Our question concerns SiGe2Sn (P31m): for which biaxial strain in the (0001) plane is its volume per atom equal to 25.36 Å³, within a tolerance of 0.10 Å³? We answer it by calculation, using VASP 6.6.1 with PBEsol. Only the settings -3, -1.5, 0, +1.5 and +3 % are available for the calculations.

The first run, at 0 %, gives 24.81 Å³. Our result is too low, and we use what is known to decide the next step. As stretching a crystal usually gives it more volume, the appropriate setting is +1.5 %. With it we obtain 25.42 Å³. The value of 25.42 Å³ at +1.5 % lies within the tolerance of the target, 25.36 Å³, so no further runs are required. The search took two runs.